Among 11 crystals of the CsCl type, the one with a maximum zone-centre phonon frequency without LO shift of 188 cm⁻¹, within 6 cm⁻¹, was sought by calculating one candidate after another with PBEsol in Quantum ESPRESSO. Known from earlier work, the bulk modulus of each candidate appears in the table below.

```
candidate  bulk modulus (GPa)
CsCl                     18.6
GaRu                    227.7
MnRh                    207.2
RbI                      13.8
BaZn                     26.1
ZrZn                    120.3
TiOs                    267.4
YCu                      80.5
AlRh                    212.7
NiSi                    194.4
RuSi                    277.4
```

Earlier results for crystals of the CsCl type show that those with a higher bulk modulus mostly have a higher maximum zone-centre phonon frequency without LO shift, and this guided the choice of candidates.

Starting with AlRh, the calculation yields 290 cm⁻¹.

Being too high, the result leads to YCu, a candidate with a lower bulk modulus of 80.5 GPa. Its calculation gives 149 cm⁻¹.

A linear estimate based on the last two results suggests a bulk modulus of about 117.1 GPa. The nearest remaining candidate is ZrZn, at 120.3 GPa, with a result of 180 cm⁻¹.

Being too low, the result leads to NiSi, a candidate with a higher bulk modulus of 194.4 GPa. Its calculation gives 232 cm⁻¹.

No untried candidate lies in the range where the search now points. The results so far, read together with the guiding rule, indicate a bulk modulus between 120.3 GPa and 194.4 GPa for the wanted crystal, and every candidate not yet computed lies outside it. The search therefore concludes here, with ZrZn at 180 cm⁻¹ as the closest result.